Searching crystals that contain titanium for a target density

We want a crystal among 10 crystals that contain titanium whose density is 3.1 g/cm³ to within 0.2 g/cm³. Each candidate is calculated separately with PBEsol in GPAW.

The mean atomic mass of each candidate is known in advance and given below.

<table>
<tr><th>candidate</th><th>mean atomic mass (u)</th></tr>
<tr><td>TiCoCuPt (P4mm)</td><td>91</td></tr>
<tr><td>TiAlRh2 (P4/mmm)</td><td>70</td></tr>
<tr><td>HfTiGe2O8 (I-42m)</td><td>42</td></tr>
<tr><td>Ti2TaW3 (P3m1)</td><td>138</td></tr>
<tr><td>HfTiPb2O6 (R3m)</td><td>74</td></tr>
<tr><td>TiTa2Co9 (R3m)</td><td>78</td></tr>
<tr><td>HfTiSi2C4 (P3m1)</td><td>41</td></tr>
<tr><td>Ti4PdPt3Si4 (P-43m)</td><td>83</td></tr>
<tr><td>Ti2TaNbC4 (R3m)</td><td>52</td></tr>
<tr><td>Ti2SiGeN4O2 (P1)</td><td>28</td></tr>
</table>

In earlier results on crystals that contain titanium, the density was mostly higher for those with a higher mean atomic mass. This trend guides the choice.

The first candidate is Ti2TaNbC4, with a density of 8.3 g/cm³. The last result is above the target, so Ti2SiGeN4O2 follows, whose mean atomic mass of 28 u is lower. It yields 3.2 g/cm³. This crystal is the one that was looked for, so the search ends after two runs.